A surface energy of 0.41 J/m², within 0.03 J/m², is the target for a search among 11 films with (11-20) faces. The calculations use PBEsol in VASP, one candidate after another.

The following table lists the mean nearest-neighbour distance for every candidate, taken from earlier calculations.

```
candidate           crystal structure    film  mean nearest-neighbour distance (Å)
In3AsPN(11-20)                   P3m1   8.0 Å                                2.335
Al2GaAs2P(11-20)                 P3m1   4.0 Å                                2.351
Al2Ga2InSb5(11-20)                R3m   4.4 Å                                2.635
GaIn4As2P3(11-20)                 R3m   4.2 Å                                2.463
CoPtSeO(11-20)                    R3m   4.6 Å                                1.995
AlGa2Sb2P(11-20)                 P3m1   4.2 Å                                2.458
InAgSe2(11-20)                   R-3m   3.9 Å                                2.455
Mg3HgSe2S2(11-20)                P3m1  10.4 Å                                2.467
CoIrSi4(11-20)                   R-3m   3.9 Å                                2.275
Y2AlInN4(11-20)                  P3m1   7.2 Å                                2.027
BaSrO2(11-20)                   P-6m2   3.6 Å                                2.403
```

For films with (11-20) faces, earlier results link a larger mean nearest-neighbour distance to a lower surface energy in most cases. The choice of the next candidate follows this trend.

First comes Al2GaAs2P(11-20). Its surface energy is 0.67 J/m². This is too high, so the next candidate has a larger mean nearest-neighbour distance: Mg3HgSe2S2(11-20), at 2.467 Å. It gives 0.44 J/m². Its result meets the target of 0.41 J/m² within the tolerance, and the search among the crystals ends.